This brief searches 14 crystals that contain indium for a maximum zone-centre phonon frequency without LO shift of 546 cm⁻¹ within 20 cm⁻¹. Candidates are calculated one by one with r2SCAN in VASP.

Below is the mean nearest-neighbour distance of each candidate, taken from earlier calculations.

| candidate | mean nearest-neighbour distance (Å) |
|---|---|
| Sc2GaInN4 (C2/m) | 2.21 |
| Ga2InSbP2 (I-4m2) | 2.48 |
| In6As5P (P3m1) | 2.62 |
| In3Cu2 (P-3m1) | 2.72 |
| Ga2InSb3 (I-4m2) | 2.70 |
| InBi (zinc blende) | 2.93 |
| GaInAs2 (R3m) | 2.50 |
| InBi (wurtzite) | 2.92 |
| LaIn3 (Cu3Au type) | 3.37 |
| GdIn (CsCl type) | 3.28 |
| In2Ni (antifluorite) | 2.67 |
| In4Sb3P (P-4m2) | 2.75 |
| ScIn2N3 (Immm) | 2.29 |
| GaIn2Sb3 (Imm2) | 2.72 |

For crystals that contain indium, earlier data link a larger mean nearest-neighbour distance to a lower maximum zone-centre phonon frequency without LO shift in most cases, and this steers the selection.

Candidate one is Ga2InSbP2: 338 cm⁻¹.

As the value is below the target, Sc2GaInN4 is chosen next for its smaller mean nearest-neighbour distance of 2.21 Å. It yields 641 cm⁻¹.

Drawing a straight line through the last two points gives a mean nearest-neighbour distance of roughly 2.29 Å. Nearest among the rest is ScIn2N3 (2.29 Å), yielding 534 cm⁻¹.

Close enough to 546 cm⁻¹, so this crystal is the one looked for.